Choosing the share of Te replaced by Se that gives IrTe2 (C2/m) a target density

We want the share of Te replaced by Se that brings the density of IrTe2 (C2/m) to 10.019 g/cm³, with a tolerance of 0.010 g/cm³. To find it, we run calculations with PBE in VASP at several settings. Keep in mind that results can be obtained for 0, 16.7, 50, 83.3 and 100 % only, so those are the settings we can check.

At 100 %, the first calculation gives 9.716 g/cm³. We began at one end of the range and got a value below the target. The search can only continue in one direction now. Trying 83.3 % gives 9.723 g/cm³.

Still short of the target after a step in the right direction. We try 50 %, further on, and get 9.918 g/cm³. From the last two results, a straight line suggests about 33 %. So we try 16.7 %, the nearest available setting. The result is 10.016 g/cm³. This is within the tolerance, so the search ends here.